We look for the biaxial strain in the (0001) plane at which PtS2 (CdI2 type) has a volume per atom of 16.556 Å³, within 0.010 Å³, and run LDA calculations in SIESTA to find it. The workflow accepts only -1, 0, +1 and +2 % as settings, so the answer has to come from this list.

At 0 %, the first calculation yields 16.451 Å³. With the value too low, we turn to +1 %, because stretching a crystal usually gives it more volume. This run gives 16.559 Å³. That is close enough to the target of 16.556 Å³, and the search ends.